## Finding the right share of Au replaced by In for the volume per atom of Au (bcc)

For Au (bcc), we want a volume per atom of 17.539 Å³ (within 0.300 Å³) and ask which share of Au replaced by In gives it. Calculations with r2SCAN in the unnamed plane-wave code were used to find out. Our choice was restricted to the settings we could actually run, which were 0, 25, 50, 75 and 100 %.

We started at 100 % and got 26.711 Å³. The value from the first run, at the extreme setting, was too high. With only one direction left to go, we moved on to 50 %. This run gave 20.713 Å³. The linear estimate from the last two runs is about 24 %. We used 25 %, the nearest available setting, which gives 18.490 Å³. Since the last step helped but did not reach the target, we continued to 0 %, which gives 17.631 Å³. We stopped here, since this result is within the tolerance. In total the search took four runs.